## Finding the biaxial strain in the (100) plane that gives HfTiN2 (P4/mmm) a chosen Fermi velocity

Using Quantum ESPRESSO with PBEsol, we search for the biaxial strain in the (100) plane giving HfTiN2 (P4/mmm) a Fermi velocity of 7.61 ×10⁵ m/s, within 0.02 ×10⁵ m/s. We can run at -1, -0.5, 0, +0.5 and +1 % only.

A first run at 0 % returns 7.69 ×10⁵ m/s.

This lies above the target. A second run at +0.5 % sets the direction and gives 7.60 ×10⁵ m/s.

The target of 7.61 ×10⁵ m/s is thus met within the tolerance after two runs.

By interpolation, the setting for exactly 7.61 ×10⁵ m/s is about +0.444 %.